I want to know at what pressure the net spin moment per atom of HfFe2 (P6_3/mmc) comes to 0.96 μB, within 0.01 μB, and I determine this from PBE calculations run in VASP. I can run the calculation at 0, 5, 10 and 15 GPa and at no other setting.

A first calculation at 0 GPa yields 1.01 μB.
The first run was at the end of the setting range, and its value was too high. With only one direction left, I moved to 5 GPa, which gave 0.96 μB.
That is within tolerance, so I stopped there.